**A search among crystals of space group I4/mmm that contain sulfur for a given maximum zone-centre phonon frequency without LO shift**

Among 10 crystals of space group I4/mmm that contain sulfur, a crystal is sought whose maximum zone-centre phonon frequency without LO shift lies within 9 cm⁻¹ of 331 cm⁻¹. The maximum zone-centre phonon frequency without LO shift is obtained candidate by candidate from PBEsol calculations in VASP 6.6.1. For each candidate, the mean nearest-neighbour distance has been determined in earlier calculations. These values are as follows.

<table>
<tr><th>candidate</th><th>mean nearest-neighbour distance (Å)</th></tr>
<tr><td>La2TeS2</td><td>2.9515</td></tr>
<tr><td>TlNi2S2</td><td>2.4259</td></tr>
<tr><td>BeCu2S2</td><td>2.4567</td></tr>
<tr><td>Ba3SO2</td><td>2.7232</td></tr>
<tr><td>BaS2</td><td>2.4649</td></tr>
<tr><td>SnPb2SeS2</td><td>2.9213</td></tr>
<tr><td>Gd2SO2</td><td>2.4226</td></tr>
<tr><td>MgSn2SeS2</td><td>2.6914</td></tr>
<tr><td>Na2HgS2</td><td>2.5374</td></tr>
<tr><td>Mg3Zn2S5</td><td>2.5422</td></tr>
</table>

Earlier results for crystals of space group I4/mmm that contain sulfur show that those with a larger mean nearest-neighbour distance mostly have a lower maximum zone-centre phonon frequency without LO shift, and this guides the choice of candidates. The first candidate is Gd2SO2, whose maximum zone-centre phonon frequency without LO shift comes out as 540 cm⁻¹. The result lies above the target. Accordingly, Ba3SO2 was selected, whose mean nearest-neighbour distance of 2.7232 Å is larger. Its calculation yielded 283 cm⁻¹. A straight line through the last two results places the target at a mean nearest-neighbour distance of about 2.6671 Å. Of the remaining candidates, MgSn2SeS2 comes nearest, at 2.6914 Å, and it gave 265 cm⁻¹. The result for MgSn2SeS2 moved away from the target, contrary to the rule of thumb, which indicates that mean nearest-neighbour distance is not the only factor. The search continues. As the value is too low, the search moved to a smaller mean nearest-neighbour distance, taking Mg3Zn2S5 (2.5422 Å). The outcome was 328 cm⁻¹. This crystal meets the requirement, and the search is accordingly closed.